The exercise asked at which strain along [1-100] under uniaxial stress the volume per atom of TiSi4C5 (R3m) reached 10.97 Å³, within 0.01 Å³. Calculations with PET-OMat-S in UPET 0.3.1 were used to answer it. Runs could be carried out only at -1, 0, +1 and +2 %, so the search was restricted to these settings.

Starting at +2 %, we found 11.19 Å³. Given a value that was too high, and given that stretching a crystal usually gives it more volume, the search moved to +1 %. The calculation returned 11.12 Å³. From the last two runs, a linear estimate put the target at about -1.1 %. The nearest setting we could use was -1 %. It gave 10.97 Å³. The value was within the tolerance of the target, which ended the search.